Screening crystals that contain manganese for maximum atomic spin moment

Which of 12 crystals that contain manganese has a maximum atomic spin moment of 4.64 μB, to within 0.08 μB? The maximum atomic spin moment is obtained candidate by candidate from PBE calculations in CP2K. Each candidate's volume per atom has been determined in earlier calculations. The values are as follows.

| candidate | volume per atom (Å³) |
|---|---|
| MnCo2Ge (Heusler) | 11.766 |
| MnMo3 (R-3m) | 14.733 |
| MnCdTeSe (I-4m2) | 31.048 |
| MnAuSi (half-Heusler) | 18.089 |
| MnPdSb (half-Heusler) | 20.527 |
| MnBi (NiAs type) | 24.128 |
| Ca2Mn3O8 (C2/m) | 11.932 |
| BaSrMnSnO6 (P3m1) | 15.565 |
| MnAg2Sn (Heusler) | 19.182 |
| Mn4Sb3As (P-6m2) | 20.152 |
| MnCrSe2 (P4/mmm) | 19.822 |
| Mn2TeSe (P3m1) | 29.570 |

Earlier calculations on crystals that contain manganese indicate that volume per atom and maximum atomic spin moment mostly rise together: a larger volume per atom usually accompanies a larger maximum atomic spin moment. The candidates are chosen accordingly.

The initial calculation, for BaSrMnSnO6, yields 2.92 μB. The value lies below the target. The search therefore moves to MnBi, with a larger volume per atom of 24.128 Å³, and obtains 4.16 μB. Following a straight line through the two most recent results leads to a volume per atom near 27.443 Å³. The next candidate is therefore Mn2TeSe, at 29.570 Å³, giving 4.89 μB. The search ended without a match. The results so far and the rule that guided the search place the wanted crystal at a volume per atom between 24.128 Å³ and 29.570 Å³, but none of the untried candidates lies in that range. The closest result was that of Mn2TeSe, at 4.89 μB.